Among 13 crystals of three elements, you look for a Debye temperature of 309.30 K, with a tolerance of 10.00 K. The calculations run one by one in UPET 0.3.1 with PET-OMat-S.

For each candidate we already know the mean nearest-neighbour distance from previous calculations, as the table shows.

```
candidate          mean nearest-neighbour distance (Å)
AlGaS3 (Cc)                                      2.246
TaFeRu2 (Heusler)                                2.674
CaAg2Pt3 (Cmmm)                                  2.762
CaMg2Bi2 (P-3m1)                                 3.031
Al3InP4 (P-43m)                                  2.414
Co2Ni4Pd (R-3m)                                  2.473
HfWO4 (Pc)                                       2.055
Ti4TaC5 (R-3m)                                   2.178
MnInGe (P4/nmm)                                  2.626
AlCoCu (P3m1)                                    2.488
NiRuSi2 (P2_1)                                   2.374
WMoN2 (Pmm2)                                     2.185
KIrS2 (P-3m1)                                    2.612
```

For crystals of three elements, previous calculations show that mean nearest-neighbour distance and Debye temperature mostly move in opposite directions. A larger mean nearest-neighbour distance thus points to a lower Debye temperature, and we choose accordingly.

AlGaS3 comes first, with a Debye temperature of 326.34 K.

The value is too high. Next is Al3InP4, whose mean nearest-neighbour distance of 2.414 Å is larger, and the result is 440.53 K.

With Al3InP4, the value moves the wrong way. The mean nearest-neighbour distance does not tell the whole story, so you keep searching. To bring the value down, you take MnInGe, with a larger mean nearest-neighbour distance (2.626 Å), and obtain 293.89 K.

A linear estimate from the last two results points to a mean nearest-neighbour distance near 2.604 Å. The closest remaining candidate is KIrS2 (2.612 Å), which yields 312.66 K.

The value is close enough to 309.30 K, so this crystal is the answer.